To determine the thickness of a film with (0001) faces that gives In2O3 (R-3c) a mean nearest-neighbour distance of 2.085 Å (within 0.001 Å), I performed calculations with PET-MAD-S 1.6 in UPET 0.3.1. Calculations are available only at the following settings: 7.3, 9.7, 12.1 and 14.6 Å.

The run at 14.6 Å, with which I began, gives 2.092 Å. I began at one end of the range of settings, and the result there was too high. All remaining candidates lie on the opposite side, so the second run uses 12.1 Å. It gives 2.085 Å. That is close enough to 2.085 Å, and the search is complete.